Which of 12 crystals of space group Imm2 has a maximum zone-centre phonon frequency without LO shift of 347.61 cm⁻¹, to within 20.00 cm⁻¹? The maximum zone-centre phonon frequency without LO shift is calculated with PET-OMat-S in UPET, one candidate at a time. We begin with the volume per atom of each candidate, known from previous calculations and set out below.

\begin{tabular}{lr}
\hline
candidate & volume per atom (Å³) \\
\hline
Sc3CoB2C2 & 11.95 \\
Ta3NbN4 & 10.79 \\
Cd2HgSeS2 & 27.63 \\
CsLaAs & 36.98 \\
Zn3TeSeS & 24.31 \\
TaNbAs2 & 17.75 \\
Al3Sb2As & 27.83 \\
Nb3CrN4 & 10.45 \\
HfVAsP & 16.72 \\
NbVO4 & 19.00 \\
TaNbMo2 & 16.92 \\
Ga2BSb2As & 23.75 \\
\hline
\end{tabular}

Earlier results for crystals of space group Imm2 show that those with a larger volume per atom mostly have a lower maximum zone-centre phonon frequency without LO shift. We use this to guide the choice. For the first candidate, Nb3CrN4, we obtain a maximum zone-centre phonon frequency without LO shift of 672.55 cm⁻¹. That is too high, so we turn to a crystal with a larger volume per atom: TaNbAs2, whose volume per atom is 17.75 Å³. It gives 270.86 cm⁻¹. A linear estimate from the last two results points to a volume per atom of roughly 16.36 Å³. Among those not yet tried, HfVAsP lies nearest with 16.72 Å³, and we obtain 341.42 cm⁻¹. So this is the crystal we were seeking, and no further candidates need be examined.